Question: at what share of Hf replaced by Al does the lattice parameter c of Hf5NbC6 (C2/m) reach 5.3090 Å, within 0.0200 Å? I answered this with MACE-MPA-0 calculations in MACE 0.3.16. The setting can only take the values 0, 20, 60, 80 and 100 %.

Starting at 60 % gives 5.4863 Å. That is too high, and one run does not show which direction helps, so I ran 100 % as well: 5.2998 Å. This meets the target within the tolerance. Total: two runs.